## Finding the biaxial strain in the (100) plane that gives Ag2AuBi2 (Cmce) the wanted mean nearest-neighbour distance

The mean nearest-neighbour distance of Ag2AuBi2 (Cmce) should come to 2.9292 Å, within 0.0006 Å. I searched for the biaxial strain in the (100) plane that does this, using r2SCAN in VASP 6.6.1. The calculations can only be done at -2.4, -1.2, 0, +1.2 and +2.4 %, so those are the values to pick from.

At +1.2 %, the result was 2.9275 Å. The value so far is too low. We know that stretching a crystal usually moves its atoms apart. So I tried +2.4 % next. It gives 2.9304 Å. Neither +1.2 % nor +2.4 % is within the tolerance, though 2.9292 Å lies between their results. They are neighbours, so nothing is left to try. The nearer one is +2.4 %, at 2.9304 Å. A linear estimate gives about +1.9 %.